## A search among crystals with the rock-salt structure for a given density

One of 13 crystals with the rock-salt structure with a density of 3.5 g/cm³, within a tolerance of 0.2 g/cm³, is sought. The candidates are calculated in turn with TPSS, using VASP. The following table gives the mean atomic mass of the candidates, which is available before any calculation is made.

```
candidate  mean atomic mass (u)
YS                           60
ZnSe                         72
ScP                          38
GaP                          50
ZrN                          53
ZnO                          41
YSe                          84
TbSe                        119
PbSe                        143
SrO                          52
YO                           52
ScS                          39
LaP                          85
```

In earlier results for crystals with the rock-salt structure, the density mostly rises with the mean atomic mass, a higher mean atomic mass going with a higher density. This trend guides the selection.

The search begins with YSe, and its density is found to be 5.8 g/cm³.

A crystal with a lower mean atomic mass is needed because the last value is too high. The choice falls on ScP (mean atomic mass 38 u), which gives 3.4 g/cm³.

Since this value lies within the tolerance, the crystal is identified as the one that was sought, two runs having been made in all.